## Which of the crystals that contain gallium has the wanted effective electron mass

The task: among 13 crystals that contain gallium, find one with an effective electron mass of 0.10 mₑ, within 0.01 mₑ. Each candidate is calculated in turn with rev-vdW-DF2 in CP2K 2026.2. From earlier calculations, we already have the band gap for each candidate:

```
candidate             band gap (eV)
YGa2N3 (Immm)                 0.697
Li2Ga2SeS3 (C2)               2.481
Li2Ga2Se3S (C2)               2.035
AlGaO3 (R3c)                  3.525
Al2GaN3 (I4/mmm)              2.259
SrAlGaS4 (P4/nbm)             2.386
LiGaSeS (I2_12_12_1)          2.292
YAl2Ga3N6 (Cm)                1.914
ScAl4GaN6 (Cm)                3.525
ScGaO3 (R3m)                  1.914
AlGa2AsN2 (C222_1)            0.730
AlGaInN3 (P2_1)               1.533
Al5GaAs3P3 (P3m1)             1.243
```

Among crystals that contain gallium, a larger band gap mostly goes with a larger effective electron mass. Earlier results show this. We use it to pick the next candidate.

1. Candidate one is AlGaO3. Its calculated effective electron mass is 0.32 mₑ.
2. The value is above the target. Next is YAl2Ga3N6, with a smaller band gap of 1.914 eV. It gives 0.21 mₑ.
3. Above target, so the search turns to a smaller band gap. Al5GaAs3P3 has 1.243 eV and gives 0.37 mₑ.
4. Al5GaAs3P3 did not follow the trend. Its result lies further from the target. Clearly band gap is only part of the picture. The search goes on. Since the last value is too high, the next candidate is YGa2N3, with a smaller band gap of 0.697 eV. We obtain 0.10 mₑ.

That is close enough to 0.10 mₑ. The search ends after four runs.